We wish to determine the biaxial strain in the (0001) plane for which BN (P-6m2) has a maximum zone-centre phonon frequency without LO shift of 1299 cm⁻¹, allowing a tolerance of 8 cm⁻¹. Each trial is a calculation with GFN1-xTB, carried out in tblite 0.8.0. The admissible settings for a run are -2.4, -1.6, -0.8 and 0 %. No other values can be treated.

The first run, at 0 %, gives 1255 cm⁻¹.

The first run was placed at one end of the range of settings, and its result came out too low. Only settings on one side are left to try, so the search moves to -0.8 %, which gives 1303 cm⁻¹.

This agrees with the target within the tolerance, and the search concludes.

By interpolation between the runs, a value of precisely 1299 cm⁻¹ would be expected at about -0.733 %.